Which pressure brings the change in volume per atom of FeCo (Cmmm) to −3.90 %, within 0.10 %? EAM calculations in LAMMPS 22 Jul 2025 are made at several settings to find out. The available settings are limited to 2, 4, 6 and 8 GPa.

At 4 GPa, the first result is −2.03 %. Since the value is too high and its trend unknown, the next run goes to 2 GPa and gives −1.04 %. A linear estimate points to roughly 7.8 GPa, so the next run is at the nearest setting, 8 GPa. It gives −3.85 %. This lies within the tolerance of the target, so the search ends.

All runs are listed below in the order in which they were carried out.

```
pressure (GPa),change in volume (%)
4,-2.03
2,-1.04
8,-3.85
```